Crystals that contain aluminium: screening for a target band gap

This report follows a search among 12 crystals that contain aluminium. The target is a band gap of 1.162 eV within 0.050 eV, and we calculate each candidate with PBEsol+D3 in SIESTA 5.4.2.

Earlier calculations give the mean nearest-neighbour distance for each candidate, as the table lists.

| candidate | structure | mean nearest-neighbour distance (Å) |
|---|---|---|
| Al4Te2SeS | P3m1 | 2.52 |
| AlIn2N3 | Cmc2_1 | 1.98 |
| AlAgS2 | R-3m | 2.35 |
| GaAlAs2 | Pmn2_1 | 2.45 |
| Al4SbAsP2 | R3m | 2.42 |
| AlGaIn2Sb4 | Pmm2 | 2.70 |
| AlCuSe2 | I-42d | 2.39 |
| AlP | wurtzite | 2.37 |
| Al4As3P | P-43m | 2.42 |
| Al2InAs3 | P3m1 | 2.48 |
| AlGa3P4 | P-4m2 | 2.36 |
| AlIn6Sb7 | R3m | 2.78 |

The search relies on earlier results for crystals that contain aluminium, in which a larger mean nearest-neighbour distance mostly comes with a smaller band gap. Our first calculation, for AlGa3P4, yields a band gap of 1.474 eV. Too high. We therefore turn to GaAlAs2, whose mean nearest-neighbour distance is larger at 2.45 Å, and obtain 1.196 eV. The result identifies this crystal as the one sought, which completes the search.